Runs at different values of the strain along [0001] under uniaxial stress were performed with PBE in VASP in order to bring the density of IrRu4 (P-3m1) to 14.28 g/cm³, within 0.01 g/cm³. Runs are possible at -1.5, -1, -0.5 and 0 % only, and no other settings were considered.

A first run at 0 % gives 14.24 g/cm³.

The last value was found to be too low. This points to the side of -0.5 %, because stretching a crystal usually lowers its density, and a value of 14.28 g/cm³ was obtained with that setting. The result therefore agrees with the target of 14.28 g/cm³ within the tolerance, so no further runs were made. In total, two runs were required.